Which of the crystals that contain gallium has the wanted elastic constant C12?

Here the question is which of 17 crystals that contain gallium reaches an elastic constant C12 of 100.0 GPa, give or take 4.0 GPa. The elastic constant C12 is computed for one candidate at a time, with MACE-MPA-0 in MACE.

The following table collects the formation energy of the candidates, as obtained in earlier calculations.

\begin{tabular}{lr}
\hline
candidate & formation energy (eV/atom) \\
\hline
Ga2InB2Sb5 (R3m) & 0.244 \\
Ga5SbP4 (I-4) & -0.364 \\
GaCo (CsCl type) & -0.294 \\
ZnGaIn3CdO8 (R3m) & -1.669 \\
Al4GaSb5 (R3m) & -0.168 \\
AlGa3Cu4O8 (P-3m1) & -1.644 \\
AlGaSe3 (R32) & -0.571 \\
Ga6Sb5As (P3m1) & -0.176 \\
Lu2GaInO6 (P-6m2) & -2.837 \\
Ga2InBSb4 (P3m1) & 0.123 \\
Ga2InAsP2 (P3m1) & -0.318 \\
Ga4Fe (Im-3m) & -0.222 \\
GaB3As4 (P3m1) & 0.072 \\
Ga6AsN5 (P3m1) & -0.355 \\
GaCu2BS4 (I-42m) & -0.431 \\
Ga3InSb4 (P3m1) & -0.143 \\
GaInAg2S4 (I-42m) & -0.468 \\
\hline
\end{tabular}

Earlier results for crystals that contain gallium show that those with a higher formation energy mostly have a lower elastic constant C12, and we use this to guide the choice.

The first candidate is GaB3As4, and its elastic constant C12 comes out as 61.4 GPa.

Because the last result is too low, the next choice is AlGaSe3, a crystal with a lower formation energy (-0.571 eV/atom). It gives 59.5 GPa.

This goes against the rule: AlGaSe3 is further from the target, not closer. The formation energy evidently does not decide everything, and the search goes on. Since the result is below the target, the next candidate should have a lower formation energy. We choose AlGa3Cu4O8 (-1.644 eV/atom), which gives 75.6 GPa.

Since the result is below the target, the next candidate should have a lower formation energy. We choose ZnGaIn3CdO8 (-1.669 eV/atom), which gives 102.7 GPa.

This crystal therefore meets the target of 100.0 GPa, and the search is complete.